I want the volume per atom of LiAgS (half-Heusler) to come to 18.73 Å³, within 0.08 Å³, and I search for the share of Ag replaced by Na that achieves this with PBE calculations in VASP. For this exercise, runs are possible at 0, 25, 50, 75 and 100 % only.

Starting at 75 %, I obtain 19.37 Å³. I am above the target and do not yet know in which direction to go. At 50 % I get 18.88 Å³. The last step went the right way but not far enough, so I go further, to 25 %. This gives 18.46 Å³. No setting reaches the target within the tolerance. The neighbouring settings 25 % and 50 % give results on either side of 18.73 Å³, but neither is close enough. The closest is 50 %, with 18.88 Å³. A straight line between the two results reaches 18.73 Å³ at about 41 %.